Among 9 crystals of space group R32 that contain nitrogen, I searched for one whose mean nearest-neighbour distance is 2.17 Å to within 0.01 Å. Each candidate was calculated separately with LDA in VASP.

The candidates and their known mean atomic mass are as follows.

```
candidate  mean atomic mass (u)
KNO3                         20
VW2N3                        77
Ta2NbN3                      83
Ta2WN3                       98
Ta3CN2                       97
Nb3CN2                       53
Ta2VN3                       76
V3CN2                        32
W2MoN3                       84
```

To choose among the candidates, I rely on earlier results for crystals of space group R32 that contain nitrogen, which show that those with a higher mean atomic mass mostly have a larger mean nearest-neighbour distance. I began with KNO3, whose mean nearest-neighbour distance I calculated as 1.53 Å. The result is below the target. Next came Ta2WN3, with a higher mean atomic mass of 98 u, which gave 2.19 Å. By a linear estimate from the last two results, the target corresponds to a mean atomic mass near 96 u. The closest candidate left is Ta3CN2, at 97 u. It gave 2.22 Å. For Ta3CN2 the value moved the wrong way, so the mean atomic mass is only a rough guide. The search continued. Since the value exceeds the target, I took W2MoN3, whose mean atomic mass is lower at 84 u. The result was 2.16 Å. This crystal is the one I was looking for.